**Searching crystals of four elements for a target Debye temperature**

Here the question is which of 11 crystals of four elements gives a Debye temperature of 344.7 K. A deviation of 20.0 K is allowed. The Debye temperature is calculated candidate by candidate, using PET-OMat-S in UPET 0.3.1. For each candidate, the mean nearest-neighbour distance has already been calculated. The values are collected below.

<table>
<tr><th>candidate</th><th>structure</th><th>mean nearest-neighbour distance (Å)</th></tr>
<tr><td>VCr2WN2</td><td>P4mm</td><td>2.02</td></tr>
<tr><td>TiTaAl3Co3</td><td>P-4m2</td><td>2.63</td></tr>
<tr><td>Al2GaInSb4</td><td>P-42m</td><td>2.73</td></tr>
<tr><td>Mg3Hg3SeS5</td><td>P3m1</td><td>2.52</td></tr>
<tr><td>B7Sb2As2P3</td><td>R3m</td><td>2.05</td></tr>
<tr><td>YSc2AlN4</td><td>Pmmm</td><td>2.19</td></tr>
<tr><td>Zr3Hf2NbN6</td><td>P3m1</td><td>2.26</td></tr>
<tr><td>ZnGa2SnN4</td><td>I-42m</td><td>2.01</td></tr>
<tr><td>Ti2FeNiO6</td><td>R3</td><td>1.92</td></tr>
<tr><td>Al2Ga3InN6</td><td>R3</td><td>1.94</td></tr>
<tr><td>Ti4CrWN6</td><td>C2/m</td><td>2.09</td></tr>
</table>

The choice is guided by earlier results. In crystals of four elements, the mean nearest-neighbour distance and the Debye temperature mostly move in opposite directions. A larger mean nearest-neighbour distance points to a lower Debye temperature.

The search begins with B7Sb2As2P3. The Debye temperature is 652.6 K. Too high. The next candidate needs a larger mean nearest-neighbour distance. That is TiTaAl3Co3, at 2.63 Å. Its result is 392.1 K. The value is too high. The next crystal, Al2GaInSb4, has a larger mean nearest-neighbour distance: 2.73 Å. It gives 240.8 K. In all, three runs were made. None of them gave the wanted crystal. By the rule that guided the search, its mean nearest-neighbour distance should be between 2.63 Å and 2.73 Å. No untried candidate has a mean nearest-neighbour distance in that range. The closest value, 392.1 K, was found for TiTaAl3Co3.